This section determines the biaxial strain in the (100) plane at which the strain normal to the plane of Ti3O5 (C2/m) reaches −0.5 %, within 0.1 %. The answer is obtained from PBEsol calculations in VASP. The available runs are restricted to the settings -1, -0.5, +0.5 and +1 %.

At −1 %, the first run yields 1.1 %. The last value was too high. Because a crystal that is stretched in a plane usually gets thinner across it, the search continued at +0.5 %, where the value is −0.5 %. This meets the target within the tolerance, and the search is concluded.